# Search over share of Zn replaced by Mg for a wanted effective electron mass of Zn4Cd4Te5Se3 (Pm)

The question was at which share of Zn replaced by Mg the effective electron mass of Zn4Cd4Te5Se3 (Pm) reaches 0.112 mₑ, within 0.004 mₑ. It was answered by calculations with GLLB-SC in GPAW 26.7.0. All structures used here had first been relaxed with r2SCAN. The answer has to be looked for among 0, 25, 50, 75 and 100 %, since runs are possible at these settings only.

A value of 0.178 mₑ was obtained from the first run, at 100 %. Since the first run already used an extreme setting and its value came out too high, the search could only continue in one direction. The next run was made at 75 %, which gave 0.145 mₑ.

A straight line through the last two runs reaches the target at about 50 %. The nearest available setting, 50 %, was run next and gave 0.124 mₑ. A straight line through the last two results gives about 36 % for the target. The nearest available setting is 25 %, which gave 0.110 mₑ. This agrees with the target of 0.112 mₑ within the tolerance. In total, four runs were made.

The table below gives every run mentioned above, in the sequence in which it was carried out.

```
share replaced (%)  electron mass (mₑ)
100                              0.178
75                               0.145
50                               0.124
25                               0.110
```